**A wanted formation energy among crystals of space group P-6 that contain phosphorus: work so far**

Among 15 crystals of space group P-6 that contain phosphorus, I am looking for one with a formation energy of −0.404 eV/atom, within 0.040 eV/atom. I calculate the formation energy one candidate at a time with PBE in VASP 6.6.1.

Earlier calculations already provide the mean nearest-neighbour distance of each candidate. I list these values here.

| candidate | mean nearest-neighbour distance (Å) |
|---|---|
| Mg3Hg3As2P | 2.80 |
| Fe6As2P | 2.30 |
| Ca3Hg3As2P | 2.97 |
| Fe6AsP2 | 2.30 |
| Ca3Ag3AsP2 | 2.78 |
| Ca3Ag3SbP2 | 2.82 |
| Ge3Sn3P5N3 | 2.17 |
| Ba3Hg3As2P | 3.18 |
| Mn3Co3As2P | 2.32 |
| Ca3Ag3BiP2 | 2.84 |
| TaNbP2 | 2.45 |
| Ge3Sn3P6N2 | 2.16 |
| ScRh6AsP3 | 2.35 |
| Ge3Sn3P2N6 | 1.99 |
| GaNi6SnP | 2.33 |

I used a trend from earlier results for crystals of space group P-6 that contain phosphorus. Those with a larger mean nearest-neighbour distance mostly have a lower formation energy.

1. Starting with Ge3Sn3P2N6, I get 0.291 eV/atom for the formation energy.
2. Above target, so the next candidate is Ca3Ag3AsP2, with a larger mean nearest-neighbour distance of 2.78 Å. It gives −0.776 eV/atom.
3. From a linear estimate over the last two runs, the mean nearest-neighbour distance should be about 2.50 Å. The closest remaining candidate is TaNbP2 at 2.45 Å, which gives −0.441 eV/atom.

This is the crystal I was looking for, so the search ends after three runs.